The static permittivity of TeSO6 (R-3) as a function of pressure

The aim was to find the pressure at which TeSO6 (R-3) has a static permittivity of 19.7, to within 0.1, using PBEsol calculations in VASP 6.6.1. Calculations are available only at 0, 1.5, 3 and 4.5 GPa, so the answer is limited to these settings.

We started at 0 GPa, which gives 21.5. With the first run at an extreme setting giving too high a value, there was only one way to go, and 1.5 GPa was run next, giving 20.8. By a linear estimate from the last two results the target lies near 3.9 GPa, so the next run was at 4.5 GPa, the closest available, giving 19.7. With this the target of 19.7 is met within the tolerance, and the search is complete.